Selecting among crystals that contain titanium by formation energy

Among 12 crystals that contain titanium, we searched for one with a formation energy of -2.104 eV/atom, within 0.100 eV/atom, calculating the formation energy with PBEsol in Quantum ESPRESSO for one candidate at a time. For each candidate, the mean nearest-neighbour distance had been obtained in earlier calculations. These values are shown below.

| candidate | structure | mean nearest-neighbour distance (Å) |
|---|---|---|
| Rb2TiBr2Cl4 | Imm2 | 2.6443 |
| TiGe2O6 | C2 | 1.7526 |
| HfTiO4 | R-3m | 2.0885 |
| Ti3Nb2N5 | Immm | 2.1090 |
| TiSiSe | P4/nmm | 2.5700 |
| HfTi2NbSi4 | Pmmm | 2.6079 |
| LiTi2O4 | spinel | 1.9874 |
| Ti5NbC2N2 | C2 | 2.0840 |
| TiTa | P3m1 | 2.8696 |
| ZrTiGe2 | P-6m2 | 2.7511 |
| ZrHf4TiN6 | C2/m | 2.2097 |
| TiNi2Sb | Heusler | 2.6189 |

The selection relied on a trend observed earlier for crystals that contain titanium: where the mean nearest-neighbour distance was larger, the formation energy was mostly higher as well. The search started with Rb2TiBr2Cl4 and obtained -1.812 eV/atom. As the result was too high, TiSiSe followed, with a smaller mean nearest-neighbour distance of 2.5700 Å. It gave -0.965 eV/atom. The result for TiSiSe moved away from the target, contrary to the rule of thumb, so the mean nearest-neighbour distance did not determine the outcome alone. The search continued. Since the value exceeded the target, the next candidate was chosen with a smaller mean nearest-neighbour distance. The calculation for Ti3Nb2N5 (2.1090 Å) yielded -1.665 eV/atom. A straight line through the last two results placed the target at a mean nearest-neighbour distance of about 1.8199 Å. Of the remaining candidates, TiGe2O6 came closest, with 1.7526 Å, and gave -2.133 eV/atom. This crystal was therefore identified as the one sought, and the search ended after four runs.